Target: a mean nearest-neighbour distance of 1.7643 Å within 0.0200 Å. Candidates: 13 crystals that contain boron. Calculations: PBE+D3(BJ), Quantum ESPRESSO 7.5, one at a time.

Each candidate, with its mean atomic mass, which is already known:

| candidate | mean atomic mass (u) |
|---|---|
| AlBAs2 (P3m1) | 46.9 |
| GaB3PN3 (Pmm2) | 21.9 |
| InBPN (P-6m2) | 42.7 |
| Al2GaBN4 (P-6m2) | 23.8 |
| B5SbN6 (P-6m2) | 21.7 |
| Al2B4SbN5 (P3m1) | 24.1 |
| AlB3N4 (Imm2) | 14.4 |
| Al3B5N8 (P3m1) | 15.4 |
| B4PN3 (P-6m2) | 14.5 |
| Al2BAsN4 (Cm) | 24.5 |
| AlGaB2N4 (Pmm2) | 21.8 |
| InBSbN (P-6m2) | 65.3 |
| AlB5As6 (P-62m) | 44.2 |

In earlier results for crystals that contain boron, the mean nearest-neighbour distance is mostly larger where the mean atomic mass is higher. This is used to select among the candidates. First, B4PN3. Result: 1.5710 Å. Too low, so a crystal with a higher mean atomic mass is next: Al2BAsN4, with mean atomic mass 24.5 u. It gives 1.7637 Å. The target is 1.7643 Å, and this crystal meets it. Total: two runs.